The question was which of 11 films with (100) faces that contain arsenic reaches an ionisation energy of 4.947 eV within 0.030 eV, and we answered it by calculating one candidate at a time with PBEsol in the unnamed plane-wave code. Earlier calculations provide the band gap for the candidates, as summarised in the table.

| candidate | crystal structure | film | band gap (eV) |
|---|---|---|---|
| Al2Ga3Sb4As(100) | Imm2 | 8.6 Å | 0.5 |
| Ba2CdAs2(100) | Cmc2_1 | 9.1 Å | 0.5 |
| FeAsSe(100) | P2_1/c | 10.7 Å | 0.2 |
| Ga2InAs3(100) | Imm2 | 8.2 Å | 1.0 |
| Ga5Sb3AsP(100) | – | 8 Å, P at the surface | 0.8 |
| Al2CuAsSe2(100) | I-4m2 | 3.9 Å | 0.9 |
| In2CuAsSe2(100) | I-4m2 | 8.4 Å | 0.3 |
| KNa2AsO4(100) | I-42m | 14.3 Å | 3.2 |
| AlGa4As3P2(100) | I-4m2 | 3.9 Å | 1.6 |
| In3AsP2(100) | Imm2 | 4.2 Å | 1.6 |
| KAg2AsO4(100) | I-42m | 11.8 Å | 0.5 |

For films with (100) faces that contain arsenic, earlier results show a higher ionisation energy mostly where the band gap is larger, so this trend guides the search.

A first calculation for Al2Ga3Sb4As(100) yields an ionisation energy of 4.700 eV. The value is below the target, and the next candidate therefore has a larger band gap. For Ga5Sb3AsP(100), with 0.8 eV, the result is 4.773 eV. The result is under the target, so the next choice was Ga2InAs3(100), with its larger band gap of 1.0 eV. It gives 4.946 eV. That is close enough to the target, 4.947 eV, and the search ends with this crystal after three runs.